At what biaxial strain in its plane does the electron affinity of WMoS4 (single layer) reach 3.56 eV, to within 0.02 eV? We answer this with calculations using HSE06@PBE in GPAW. Before these calculations, all structures were relaxed using PBE. Calculations can only be run at the following settings: -1.5, -0.75, 0, +0.75 and +1.5 %.

The first calculation is made at 0 % and gives 3.73 eV.

That value is too high, but a single run does not show in which direction to move. A second run at +1.5 % gives 3.98 eV.

A linear estimate from the last two runs puts the target at about −1.02 %. The nearest setting we can use is −0.75 %, giving 3.63 eV.

From a straight line through the two most recent points, the target lies near −1.20 %. At −1.5 %, the nearest available setting, the result is 3.57 eV.

The target of 3.56 eV is met within the tolerance, and the search ends here.